## Determining the share of Pb replaced by Sn that yields a target transverse speed of sound in PbS (rock salt)

Calculations with LDA in VASP are used to find the share of Pb replaced by Sn at which the transverse speed of sound of PbS (rock salt) matches 2.515 km/s, with a tolerance of 0.020 km/s. Runs were possible at 0, 25, 50, 75 and 100 % only, and the discussion below is confined to these settings.

As a starting point, the calculation at 0 % gives 2.071 km/s. With the initial run placed at the end of the range and its result lying below the target, every remaining candidate setting lies on a single side. Of these, 25 % is taken next, and it gives 2.152 km/s. The previous step brought the value closer to the target without reaching it. Continuing in the same direction, a run at 50 % yields 2.247 km/s.

Since the direction was correct but the step too small, the search proceeds further, to 75 %, where the value is 2.369 km/s. Although the change went the right way, it fell short of the target, so the setting is advanced to 100 %. The result there is 2.507 km/s. The result agrees with the target of 2.515 km/s to within the tolerance, so no further runs are required.